Search of crystals that contain indium for a given shear modulus

Search across 15 crystals that contain indium. Target shear modulus: 123.91 GPa ± 5.00 GPa. Each candidate is run with PBEsol in the unnamed code. Formation energy of the candidates, from earlier calculations:

| candidate | formation energy (eV/atom) |
|---|---|
| ScGa2InO6 (P1) | -2.1745 |
| In7As6P (R3m) | -0.1906 |
| GaIn5SbP5 (P3m1) | -0.1553 |
| Ga2InSb3 (C222) | -0.0932 |
| InCuAg (half-Heusler) | 0.1129 |
| Mg3InC (Pm-3m) | 0.1331 |
| In2Ag2Te3Se (Fmm2) | -0.2429 |
| Sc2InN3 (P4/mmm) | -1.2753 |
| YSc2InN4 (I-4m2) | -1.3891 |
| InCu2Au (P-3m1) | 0.1279 |
| ScInN2 (Pmmn) | -0.9122 |
| Sc2AlInN4 (Cm) | -1.2235 |
| GaIn4As2P3 (Imm2) | -0.2184 |
| In2SnTe (I-42d) | -0.0970 |
| In3AsPN (P3m1) | 0.0448 |

Guide for the selection: in earlier results for crystals that contain indium, formation energies and shear moduli mostly move in opposite directions.

1. Run 1, Ga2InSb3: 25.62 GPa.
2. This lies below the target. A crystal with a lower formation energy is tried next: YSc2InN4, at -1.3891 eV/atom. The result is 125.77 GPa.

Match found after two runs: this is the crystal that was sought.